The task is to find the biaxial strain in the (111) plane at which CuPd (CsCl type) has a volume per atom of 13.149 Å³, to within 0.010 Å³. The volume per atom is calculated with r2SCAN in the unnamed plane-wave code. We are restricted to runs at -1.5, -1, -0.5 and 0 %.

Starting at 0 %, we obtain 13.232 Å³. It is known that stretching a crystal usually gives it more volume. Since the value so far is too high, this points the search toward −0.5 %, and that setting gives 13.148 Å³. This is within the tolerance of the target, so the search ends here. Interpolated between the runs, the value would equal 13.149 Å³ at about −0.494 %.